At which biaxial strain in the (001) plane does the volume per atom of Sb2SeSI2 (Pmn2_1) reach 30.28 Å³, within 0.04 Å³? Calculations with PET-MAD-S 1.6+D3(BJ) in UPET can answer this. Runs were possible at a fixed set of settings only. These were -3, -2, -1 and 0 %.

We start at 0 %. The result is 31.01 Å³. The current value is too high. Here the physics helps, since stretching a crystal usually gives it more volume. The next setting is therefore -2 %. It gives 30.47 Å³. Fitting a straight line to the last two runs gives about -2.7 %. So the next run is at -3 %. It gives 30.27 Å³. That is within the tolerance, and the search ends.